Adjusting the biaxial strain in the (110) plane to set the minimum direct gap of BN (zinc blende)

The search concerned BN (zinc blende): at which biaxial strain in the (110) plane would its minimum direct gap be 8.711 eV, within 0.010 eV? It was carried out with PBEsol in GPAW 26.7.0. Calculations could be performed at -3, -2, -1 and 0 %, and at these settings alone.

The search began at 0 %, where the value came out at 8.813 eV. The first run used the extreme setting at one end of the available range, and its value was already too high. Only settings on one side of it could therefore bring the value down, and the next run used -2 %, which gave 8.617 eV. A linear estimate from the last two runs placed the target near -1.0 %. The run was made at the nearest available setting, -1 %, and gave 8.713 eV. It fell within the tolerance, so the search stopped at this point.